We wish to know the strain along [1-100] under uniaxial stress at which the minimum direct gap of Al2O3 (R-3c) comes to 9.48 eV, give or take 0.02 eV. Calculations with HISS, carried out in the unnamed code, will settle the question. The settings at which a run can be made are -1.5, 0, +1.5 and +3 %, and none besides.

Starting at 0 %, the result is 9.66 eV. This is too high, and a single run cannot tell us which way to go, so a second run is made at +1.5 %. It gives 9.47 eV. This is within the tolerance, so the search stops here. If we interpolate between the calculated points, exactly 9.48 eV corresponds to about +1.42 %.